Which of 8 crystals of three elements has a formation energy of -0.762 eV/atom, within 0.090 eV/atom? We calculated the formation energy with PBE in VASP 6.6.1, one candidate at a time.

Earlier calculations provide the mean nearest-neighbour distance for all candidates, as summarised below.

| candidate | mean nearest-neighbour distance (Å) |
|---|---|
| Mg5Te4S (I4/mmm) | 2.78 |
| Mg2CdO3 (Immm) | 2.13 |
| SiSn3Pb (R3m) | 2.76 |
| InAlSb2 (P3m1) | 2.74 |
| Fe2NiIr (P3m1) | 2.56 |
| WMoO6 (P4/nmm) | 1.82 |
| ZrHf3O8 (I-42m) | 2.06 |
| Fe2Co3Ni3 (Pmmm) | 2.49 |

Earlier results for crystals of three elements show that those with a larger mean nearest-neighbour distance mostly have a higher formation energy. This trend was used to guide the choice among the candidates.

The search started with Fe2NiIr, whose formation energy comes out as 0.085 eV/atom. Since the result is too high, Fe2Co3Ni3, whose mean nearest-neighbour distance is smaller at 2.49 Å, was calculated next, giving -0.046 eV/atom. Fitting a straight line to the last two points, the target corresponds to a mean nearest-neighbour distance near 2.11 Å. Mg2CdO3, at 2.13 Å, is the nearest candidate left and yields -2.080 eV/atom. The search concluded without a match. On the basis of the results obtained and the rule that guided the selection, the desired crystal should have a mean nearest-neighbour distance between 2.13 Å and 2.49 Å, but none of the untried candidates falls within this interval. The closest result was that of Fe2Co3Ni3, at -0.046 eV/atom.